Search for the biaxial strain in the (100) plane that gives Hg5TeS4 (I-4m2) a target volume per atom

At which biaxial strain in the (100) plane does Hg5TeS4 (I-4m2) have a volume per atom of 28.77 Å³? A deviation of up to 0.04 Å³ is accepted. The search uses r2SCAN calculations run in VASP. The set of accessible settings is limited to 0, +1, +2 and +3 %.

The search starts at 0 %. The result is 27.91 Å³.

The last result was too low. It follows from physics that stretching a crystal usually gives it more volume. The search accordingly proceeds to +1 %. The run gives 28.17 Å³.

A straight line through the last two runs reaches the target at about +3.3 %. The nearest available setting is +3 %. It gives 28.75 Å³.

The target of 28.77 Å³ is met within the tolerance. The search stops here.